A crystal with a chosen electron affinity among films with (001) faces

This entry follows a search among 15 films with (001) faces for an electron affinity of 0.9 eV, to within 0.2 eV. Each candidate was calculated in turn with HSEsol in VASP. The crystal structures were relaxed beforehand with PBEsol, a different method from the one used for the values here.

The band gap of each candidate is known from earlier calculations and listed below.

| candidate | crystal structure | film | band gap (eV) |
|---|---|---|---|
| RhAsTe(001) | P2_13 | 12.3 Å | 0.535 |
| Sr3Pb2S5(001) | – | 15 Å, Pb at the surface | 1.851 |
| BaH2(001) | Pnma | 7.8 Å | 3.496 |
| SnF2(001) | P2_12_12_1 | 12.3 Å | 4.394 |
| LiCl(001) | rock salt | 12.7 Å | 7.098 |
| TiGe2O6(001) | C2 | 11.6 Å | 5.275 |
| Sr2TiO4(001) | I4/mmm | 18.8 Å | 3.494 |
| AlGaCu2O4(001) | Pnnm | 5.8 Å | 2.573 |
| Mg4Sb2O(001) | I4/mmm | 21.6 Å | 0.261 |
| InI(001) | – | 12 Å, In at the surface | 1.954 |
| Sr3Cd2S5(001) | – | 15 Å, Cd at the surface | 1.193 |
| TaAlSeO3(001) | – | 10 Å, Se at the surface | 1.892 |
| BeO(001) | P4_2/mnm | 6.7 Å | 6.851 |
| SnO2(001) | rutile | 8.0 Å | 2.146 |
| HfO2(001) | P2_1/c | 10.3 Å | 5.259 |

Among films with (001) faces, a larger band gap has mostly gone with a smaller electron affinity in earlier results, and the search uses this.

First in line is InI(001). Its electron affinity is 3.6 eV. That is too high, so a crystal with a larger band gap comes next: TiGe2O6(001), with a band gap of 5.275 eV. It gives 4.3 eV. Contrary to the rule of thumb, TiGe2O6(001) took the value further from the target. The band gap is evidently not the only factor, so the search carries on. Since the value is too high, the next candidate should have a larger band gap. That is LiCl(001), at 7.098 eV, and it yields 1.0 eV. This crystal meets the target of 0.9 eV and is the one we wanted. The search took three runs.